# A target density for VPtSe4 (C2/m): search over the biaxial strain in the (100) plane

The biaxial strain in the (100) plane is sought at which the density of VPtSe4 (C2/m) reaches 7.947 g/cm³, within 0.008 g/cm³. This is answered by calculations with PBE+D3(BJ) in GPAW. Calculations can be carried out at -2.4, -1.6, -0.8 and 0 %, and at no other settings.

A first run at 0 % gives 7.792 g/cm³.
The present value is too low. The side to search is set by a known relation: stretching a crystal usually lowers its density. Accordingly -0.8 % is used. It yields 7.847 g/cm³.
From a linear estimate, the target is expected near -2.25 %. So -2.4 % is used, as the closest setting. The result is 7.946 g/cm³.
The target of 7.947 g/cm³ is therefore reached within the tolerance. The search stops here.

All runs described above are listed below in the order in which they were made.

| strain (%) | density (g/cm³) |
|---|---|
| 0 | 7.792 |
| -0.8 | 7.847 |
| -2.4 | 7.946 |